## Screening of crystals of the WC type for a target minimum optical phonon frequency

Among 16 crystals of the WC type, the aim was to find one with a minimum optical phonon frequency of 381.3 cm⁻¹ within 20.0 cm⁻¹. The minimum optical phonon frequency was calculated for one candidate at a time with PBE in GPAW.

For each candidate, the mean nearest-neighbour distance was already available from earlier calculations and is listed here.

```
candidate	mean nearest-neighbour distance (Å)
IrRu	2.69
InAg	2.99
TaC	2.28
MoN	2.18
TaAl	2.87
ZrAl	3.03
CoCu	2.50
YZr	3.33
MoP	2.46
WGe	2.59
ZrTe	2.92
LiPd	2.64
CoAg	2.71
NbP	2.55
ZrGa	2.98
MoC	2.20
```

For crystals of the WC type, previous results indicated that a larger mean nearest-neighbour distance was mostly accompanied by a lower minimum optical phonon frequency. This trend was used to choose the next candidate.

1. The first candidate was LiPd, for which the minimum optical phonon frequency came out as 188.2 cm⁻¹.
2. Since the value fell short of the target, the next candidate had a smaller mean nearest-neighbour distance. This was TaC (2.28 Å), which gave 490.0 cm⁻¹.
3. According to a linear estimate, the target corresponded to a mean nearest-neighbour distance of about 2.41 Å. The next candidate was MoP (2.46 Å), which gave 393.7 cm⁻¹.

This matched the target of 381.3 cm⁻¹ within the tolerance, so this crystal was the one being looked for.